Which of the crystals that contain zinc has the bulk modulus we need

This search covers 16 crystals that contain zinc and looks for a bulk modulus of 37.74 GPa within 5.00 GPa, using PBE+D3(BJ) as implemented in the unnamed code for one candidate after another.

The table below lists the mean nearest-neighbour distance of each candidate, taken from earlier calculations.

| candidate | mean nearest-neighbour distance (Å) |
|---|---|
| MgZnCl4 (C2/m) | 2.4796 |
| Zn3CdBr2Cl6 (P3m1) | 2.5484 |
| Zn2BrCl3 (P3m1) | 2.5007 |
| ZnBeTeSe (Pmm2) | 2.4642 |
| Zn3CdSe4 (I-42m) | 2.5261 |
| MgZnH4O4 (C2/m) | 1.1974 |
| ZnCdTeSe (Pmm2) | 2.6906 |
| ZnO (zinc blende) | 1.9849 |
| ZnPbI4 (R-3m) | 3.0490 |
| ZnSnO2 (Pm) | 2.0410 |
| ZnCd3Se4 (I-42m) | 2.6208 |
| ZnCdSn2O6 (R3) | 2.0714 |
| MgZn2Si3N6 (Cm) | 1.7781 |
| ZnSnF6 (Pm) | 1.9502 |
| ZnSnSe2 (R3m) | 2.5605 |
| Zn2PBr (P3m1) | 2.3646 |

Among crystals that contain zinc, a larger mean nearest-neighbour distance mostly goes with a lower bulk modulus, according to earlier results. This tells us where to look first.

We begin with ZnCd3Se4 and obtain 32.40 GPa. That is too low, so next we take a crystal with a smaller mean nearest-neighbour distance: ZnSnSe2, whose mean nearest-neighbour distance is 2.5605 Å. It gives 28.22 GPa. With ZnSnSe2 we went further from the target instead of closer. The mean nearest-neighbour distance clearly does not decide everything, but we continue. To bring the value up we choose a smaller mean nearest-neighbour distance: ZnBeTeSe has 2.4642 Å and gives 27.04 GPa. The value for ZnBeTeSe moved the wrong way, which shows that the mean nearest-neighbour distance is not the whole story. We keep going. To bring the value up we choose a smaller mean nearest-neighbour distance: Zn2PBr has 2.3646 Å and gives 36.58 GPa. That is close enough to 37.74 GPa, and this crystal is the one we were after.